## Finding the biaxial strain in the (010) plane for a target minimum direct gap in Ga2AsP (Cm)

We look for the biaxial strain in the (010) plane at which Ga2AsP (Cm) has a minimum direct gap of 2.092 eV. A deviation of up to 0.030 eV is accepted. The calculations use evGW0@r2SCAN in VASP 6.6.1. The structures used here were not relaxed with the same method. Their relaxation had been done with r2SCAN. The available settings are limited to 0, +1, +2 and +3 %.

We begin with a run at 0 %. This gives 2.203 eV. With the starting setting at the edge of what is available and its result above the target, the search can only proceed in one direction. It moves to +1 %, where the calculation returns 2.111 eV. The result lies within the tolerance. The search took two runs in total.